Selection of crystals of space group I4mm by volume per atom

Which of 12 crystals of space group I4mm has a volume per atom of 19.7 Å³, within a tolerance of 0.7 Å³? To answer this, the volume per atom is computed for each candidate in turn with PET-OMat-S in UPET 0.3.1.

For all candidates, the mean atomic mass is available beforehand and appears in the table that follows.

```
candidate   mean atomic mass (u)
Pt6SbAs                   170.90
ZrHfNbN3                   67.44
LaGaNi2Si                  70.82
SrZn3Ga                    70.70
BaGa3Cu                    82.01
BaNi2AsP                   72.12
CdPb2Te2Se                143.50
Ta4Se3SN4                  87.40
Al3CuRu                    49.11
ZnPb2Te2Se                135.66
GaCuSn                     83.99
LuScAlN3                   48.15
```

Among crystals of space group I4mm, previous calculations indicate that a higher mean atomic mass generally accompanies a larger volume per atom. The search is directed accordingly. Starting with CdPb2Te2Se, the calculated volume per atom amounts to 31.4 Å³. The value lies above the target. The next candidate is therefore BaNi2AsP, with a lower mean atomic mass of 72.12 u, and its calculation yields 19.5 Å³. The result matches the target of 19.7 Å³, so this crystal is the one sought, found after two runs.